We sought the pressure at which the lattice parameter c of GePb5C4 (R3m) reaches 49.9826 Å, within 0.0600 Å, using MACE-MPA-0 calculations in MACE. Within this study, runs can be made at 0, 1.5, 3 and 6 GPa and at no other setting.

Our initial setting of 0 GPa gives 50.6782 Å. At this stage the result was too high. It is known that pressure usually shortens the lattice parameters, so 3 GPa was chosen next, giving 49.9507 Å. This lies within the tolerance, and the search for 49.9826 Å ended after two runs.